For KTaO3 (cubic perovskite), I want the biaxial strain in the (001) plane that puts the minimum direct gap at 4.580 eV, within 0.005 eV. The runs use HSE06@PBE in GPAW 26.7.0. All structures come from an earlier relaxation with PBEsol. My calculations cover -0.75, 0, +0.75 and +1.5 % and nothing else.

The first run, at 0 %, gives 4.564 eV.
The value is too low. With only one run the direction is unknown, so I try +1.5 % next, which gives 4.485 eV.
That moved away from the target, so the next run is at -0.75 %, on the other side, with 4.583 eV.
That is close enough to the target of 4.580 eV, and the search ends here.
Interpolating between the runs, I estimate that exactly 4.580 eV lies at about -0.632 %.